The aim of this part was to find the strain along [1-100] under uniaxial stress at which the transverse strain of HgCdSe2 (P3m1) reached −0.227 %, within 0.050 %. To answer this, calculations were run with PET-OMat-S in UPET. For this question, the available settings were -1.5, -0.75, +0.75 and +1.5 %, and each run used one of these values.

The first setting tried was +1.5 %, and the result was −0.502 %. At this point the value was too low. From physics, a crystal that is stretched in one direction usually shrinks across it. Following this, −0.75 % was run next and gave 0.254 %. From a straight line through the two most recent runs, the target lay at about +0.68 %. The next run was made at +0.75 %, the nearest available setting, and gave −0.253 %. This was within the tolerance of the target, so the search ended.